In this protocol the Young's modulus of 10 crystals that contain palladium is calculated one crystal after the other with PET-OMAD-S in UPET 0.3.1 until one of them reaches 96.9 GPa within 3.0 GPa. The starting point is the volume per atom of the candidates, taken from earlier calculations and given in the following table.

| candidate | volume per atom (Å³) |
|---|---|
| PdPtTe4 (P2_1/c) | 23.8 |
| BaPdAs (P-6m2) | 25.4 |
| CuPd5As2P2 (Fmm2) | 17.4 |
| HfAlPd2 (Heusler) | 16.0 |
| BaPdTe (I4_1md) | 28.7 |
| PdRh (P4/mmm) | 14.0 |
| SrPd2P2 (I4/mmm) | 17.2 |
| Pd4SiGe3 (Pm) | 15.5 |
| PdAsSe (P2_13) | 18.8 |
| ZrNbPd2Si4 (Pm) | 15.3 |

For crystals that contain palladium, earlier results indicate that a larger volume per atom mostly comes with a lower Young's modulus, so the next candidate is picked accordingly.

1. The calculation for BaPdTe, the first candidate, yields 60.1 GPa.
2. The result is below the target, so we continue with PdPtTe4, a candidate with a smaller volume per atom (23.8 Å³), and obtain 55.7 GPa.
3. Contrary to the guiding rule, PdPtTe4 moved the result away from the target, indicating that more than the volume per atom is involved. We continue with the remaining candidates. Since the result lies below the target, we turn to a crystal with a smaller volume per atom, namely PdAsSe at 18.8 Å³. It gives 96.7 GPa.

That agrees with the target of 96.9 GPa closely enough, so this is the crystal in question, and the search stops.